## Finding the right minimum direct gap among crystals of space group P6_3/mmc

Which of these 14 crystals of space group P6_3/mmc has a minimum direct gap of 0.73 eV, give or take 0.06 eV? We work through them one by one with MS2 runs in VASP. Earlier calculations give the volume per atom for all candidates, collected in this table.

```
candidate  volume per atom (Å³)
MgWN2                      9.59
ScN                       13.54
PbS                       32.12
Li3As                     15.63
Si                        20.00
MgMoN2                     9.61
Li3P                      14.12
BaLiAs                    26.89
Li3N                       8.18
C                          5.62
BaLiBi                    32.94
Li3Bi                     20.37
BaO                       24.49
BaLiSb                    31.51
```

For crystals of space group P6_3/mmc, past results show volume per atom and minimum direct gap mostly moving in opposite directions: a larger volume per atom, a smaller minimum direct gap. That steers the search. Run 1 is ScN, and the minimum direct gap comes out as 1.48 eV. Since the value exceeds the target, the next candidate is Si, whose volume per atom is larger at 20.00 Å³. Its result is 1.69 eV. Not what the rule of thumb predicted: Si is further off. Volume per atom isn't everything here. On to the next. Since the value exceeds the target, the next candidate is BaLiAs, whose volume per atom is larger at 26.89 Å³. Its result is 1.16 eV. Going by a linear estimate, the target sits at a volume per atom of about 32.48 Å³. We ran PbS (32.12 Å³), the closest left, and got 1.55 eV. That went the wrong way for PbS. Volume per atom clearly isn't the whole story, but the search goes on. Since the value exceeds the target, the next candidate is BaLiBi, whose volume per atom is larger at 32.94 Å³. Its result is 0.69 eV. So this crystal is the one the search was after. Done after five runs.